Among 10 crystals of space group R3c that contain oxygen, we look for one with a band gap of 3.288 eV, within 0.080 eV, calculating each candidate separately with r2SCAN in GPAW 26.7.0. Structural relaxation was done beforehand, with PBE. For every candidate, the mean atomic mass is known in advance and given below.

```
candidate	mean atomic mass (u)
FeSbO3	45.12
AlGaO3	28.94
ScGaO3	32.54
AlInO3	37.96
ScAlO3	23.99
NaNbO3	32.78
AlBiO3	56.79
LiTaO3	47.18
TaAgO3	67.36
HfZnO3	58.37
```

The choice here is guided by earlier results for crystals of space group R3c that contain oxygen: a higher mean atomic mass mostly comes with a smaller band gap.

1. The first candidate is AlGaO3, and its band gap comes out as 4.329 eV.
2. To bring the value down, the search moves to a higher mean atomic mass. With 45.12 u, FeSbO3 is chosen, and it gives 1.914 eV.
3. A linear estimate based on the last two results points to a mean atomic mass of about 35.91 u, and AlInO3, the nearest remaining candidate at 37.96 u, yields 2.892 eV.
4. A linear estimate from the last two results places the target near a mean atomic mass of 35.06 u. The closest remaining candidate is NaNbO3 (32.78 u), which yields 3.238 eV.

With this result, the search has found its crystal after four runs.